Which of 15 crystals of space group P4/mmm has a volume per atom of 7.327 Å³, within 0.900 Å³? The volume per atom is calculated with PBE in ABINIT, one candidate at a time. Known beforehand for all candidates is the mean atomic mass, given here:

```
candidate   mean atomic mass (u)
Ba2SrHf3O9                  69.4
GaCu                        66.6
LiZr2SbO6                   40.7
BaSrSO                      68.3
AlNi                        42.8
Cs2SnPbI6                  135.3
Pb2TeSe                    155.2
LiCuH2                      18.1
TiTa3C4                     79.8
TaNbN2                      75.5
TaCo2Ir                    122.8
Ba2HfTiO6                   59.7
HfTa3C4                     96.2
MgZnO2                      30.4
Ta2NbRu3                   126.3
```

Earlier results for crystals of space group P4/mmm show that those with a higher mean atomic mass mostly have a larger volume per atom. This guides the choice of candidates. Run 1: Ta2NbRu3, with a volume per atom of 16.124 Å³. The value is too high. The candidate HfTa3C4 has a lower mean atomic mass, 96.2 u, and its result is 11.504 Å³. A straight line through the two latest results gives a mean atomic mass of about 69.0 u. Ba2SrHf3O9 comes nearest with 69.4 u, and its result is 14.603 Å³. The result for Ba2SrHf3O9 moved away from the target, against the rule of thumb. The mean atomic mass alone does not decide the outcome. The search continues. Since the value is above the target, the search moves to a lower mean atomic mass. AlNi, at 42.8 u, yields 12.107 Å³. This is too high, so the next candidate has a lower mean atomic mass: MgZnO2, with 30.4 u. It gives 9.907 Å³. The result exceeds the target. Next comes LiCuH2, whose mean atomic mass is lower at 18.1 u. Result: 7.348 Å³. The target is met by LiCuH2, at 7.348 Å³, after six runs.